We ask at which uniaxial strain along z the volume per atom of MoTe2 (P6_3/mmc) reaches 22.81 Å³, within 0.03 Å³, and answer this with PBEsol calculations in the unnamed code. Runs are available at 0, +0.6, +1.2, +1.8, +2.4 and +3 % and at no other settings.

A first run at +1.2 % returns 22.96 Å³. The value so far is too high. Since stretching a crystal usually gives it more volume, the next run moved to +0.6 %, which gave 22.82 Å³. This is within the tolerance of the target value, so the search ends here after two runs.